# Search over biaxial strain in the (110) plane for the wanted volume per atom of Co9S8 (Fm-3m)

The question for Co9S8 (Fm-3m) is at which biaxial strain in the (110) plane its volume per atom reaches 13.76 Å³, within 0.02 Å³. We are answering it with MACE-MPA-0 calculations in MACE. Only -1.5, -0.75, 0, +0.75 and +1.5 % are open to us as settings for the runs.

First up is the run at 0 %, which gives 13.86 Å³. So far the result is too high. Since stretching a crystal usually gives it more volume, we moved to -0.75 % next, and that gave 13.75 Å³. With that inside the tolerance, we can stop. The search used two runs altogether.